For SnO2 (rutile), which biaxial strain in the (001) plane gives a density of 7.000 g/cm³, within 0.007 g/cm³? Each run is an r2SCAN calculation in VASP. Runs can be made only at -1.5, -1, -0.5 and 0 %. Settings in between cannot be run.

The search begins at -0.5 %, with a result of 6.914 g/cm³.
Because stretching a crystal usually lowers its density and the current value is too low, the next setting to try is -1.5 %. This yields 7.002 g/cm³.
The tolerance is met. The search stops here.